The aim is to identify one of 11 crystals of space group P2 that contain oxygen with an effective electron mass of 1.7 mₑ, accurate to 0.1 mₑ, and PBEsol calculations in GPAW are carried out candidate by candidate.

The band gap of each candidate is known from earlier calculations and is listed in the following table.

| candidate | band gap (eV) |
|---|---|
| MgZnMo2O8 | 2.36 |
| Lu2TaNbO8 | 3.52 |
| HfSn3O8 | 2.25 |
| ZrHfTiSiO8 | 2.66 |
| HfSiGePbO8 | 1.59 |
| LuScTaNbO8 | 3.68 |
| NbVIn2O8 | 2.09 |
| MgTa2SiO8 | 3.30 |
| LuScTa2O8 | 4.05 |
| TaNbIn2O8 | 3.35 |
| ZrSiGePbO8 | 1.65 |

Earlier results for crystals of space group P2 that contain oxygen point to a common trend: where the band gap is larger, the effective electron mass is mostly larger as well. This relation guided the choice of candidates. The first candidate is Lu2TaNbO8, whose effective electron mass comes out as 4.0 mₑ. The value lies above the target, which points to a candidate whose band gap is smaller. For HfSiGePbO8, with 1.59 eV, the result is 0.3 mₑ. A straight line through the last two results puts the target at a band gap of about 2.32 eV. Of the remaining candidates, MgZnMo2O8 comes nearest with 2.36 eV, and it gives 1.4 mₑ. On a linear estimate from the two latest results, the target corresponds to a band gap of roughly 2.57 eV, so ZrHfTiSiO8 (2.66 eV), the closest of those left, is calculated next and yields 1.0 mₑ. That ZrHfTiSiO8 moves the result away from the target shows the limits of the rule of thumb, since the band gap is not all that counts. Since the target is undershot, the next candidate is MgTa2SiO8, whose band gap is larger at 3.30 eV, and it returns 1.7 mₑ. The crystal thus satisfies the requirement, and the search concluded after five runs.